Finding the biaxial strain in the (100) plane that gives NaBF4 (Cmcm) a chosen volume per atom

For NaBF4 (Cmcm), the question is which biaxial strain in the (100) plane brings the volume per atom to 12.11 Å³, within 0.02 Å³. Runs with SevenNet-0+D3(BJ) in SevenNet 0.13.0 settle it. We are restricted to the settings -0.5, 0, +0.5 and +1 %, since these are the only ones for which calculations can be run.

A first calculation at 0 % yields 11.96 Å³. The value so far is too low. Since stretching a crystal usually gives it more volume, the next setting lies on the side that corrects this, and it is +1 %. It gives 12.15 Å³.

With the target between the values at 0 % and +1 %, the next step is +0.5 %, lying between these two. It yields 12.05 Å³. The search ends without a setting that meets the tolerance. The neighbouring settings +0.5 % and +1 % give results on either side of 12.11 Å³, and of these +1 % comes closest, with 12.15 Å³. Interpolating linearly between them places the target at about +0.80 %.